For WMoSe2S2 (single layer), we looked for the biaxial strain in its plane at which the electron affinity was 3.92 eV, give or take 0.02 eV. We ran r2SCAN in VASP at one setting after another. As a first step, done beforehand, the crystal structures had been relaxed with PBEsol. We could only run calculations at -0.8, 0, +0.8 and +1.6 %, so we limited the search to these settings.

We started at 0 % and got 3.77 eV.

We were below the target and did not yet know the direction, so we tested +0.8 %. The result was 3.91 eV.

That was close enough, and the search ended here.